Target: an electron affinity of 4.25 eV for In8Te2Se5S (single layer), tolerance 0.01 eV. Variable: strain along the line at right angles to a shortest lattice vector under uniaxial stress. Calculations: PBEsol in VASP. Only the settings -3, -1.5, 0, +1.5 and +3 % can be run.

Starting at 0 %, the calculation gives 4.30 eV.

Since the result exceeds the target and a single point gives no direction, a probe at -1.5 % follows. It returns 4.25 eV. The target of 4.25 eV is met within tolerance, and the search stops here.